### Crystals that contain nitrogen: finding a match for a target maximum zone-centre phonon frequency without LO shift

Goal: find, among 11 crystals that contain nitrogen, a crystal with a maximum zone-centre phonon frequency without LO shift of 862.58 cm⁻¹, within 30.00 cm⁻¹. We run r2SCAN+rVV10 in VASP 6.6.1 on one candidate at a time.

The table below collects the bulk modulus of the candidates, as found in earlier calculations.

```
candidate    structure  bulk modulus (GPa)
GaN        zinc blende                 195
TiMoN2            Imm2                 342
Au4BrN           P-43m                  76
BN               P-6m2                 149
BN                 R3m                 148
Sc5GaN6          P-62m                 176
B2PN             P-6m2                  95
AlN              P-6m2                 110
Al3P2N            P3m1                 110
ScN          rock salt                 217
TiN          rock salt                 301
```

In crystals that contain nitrogen, the trend from earlier results is that the maximum zone-centre phonon frequency without LO shift is mostly lower where the bulk modulus is higher. We'll let that guide the choice.

Starting with ScN, the result is 314.28 cm⁻¹. Since the result is below the target, we pick AlN with its lower bulk modulus of 110 GPa. That gives 879.82 cm⁻¹. So this is the crystal we were looking for.